Screening crystals of space group P4/mmm that contain silicon for a target elastic constant C13

Which of 8 crystals of space group P4/mmm that contain silicon has an elastic constant C13 of 121.35 GPa, to within 3.00 GPa? To answer this, candidates are calculated one after another with SevenNet-0, using SevenNet.

The table below records the formation energy of the candidates, taken from earlier calculations.

| candidate | formation energy (eV/atom) |
|---|---|
| NiRuSi4 | -0.415 |
| NbMoSi4 | -0.499 |
| VRuSi4 | -0.315 |
| CdCo2Si | -0.226 |
| CoWSi4 | -0.353 |
| CoRuSi2 | -0.489 |
| CoRuSi4 | -0.434 |
| SrCa6Si | -0.045 |

For crystals of space group P4/mmm that contain silicon, a higher formation energy has mostly been accompanied by a lower elastic constant C13 in earlier results. This relation is used to direct the search.

1. The first candidate is SrCa6Si, whose elastic constant C13 comes out as 13.37 GPa.
2. Since the value falls short of the target, the next candidate was chosen with a lower formation energy. This is CoWSi4, at -0.353 eV/atom, and the result was 181.52 GPa.
3. A linear estimate from the last two results suggests a formation energy of roughly -0.243 eV/atom. The closest remaining candidate is CdCo2Si, with -0.226 eV/atom, whose calculation yielded 123.79 GPa.

This crystal is therefore the one sought, and the search is concluded after three runs.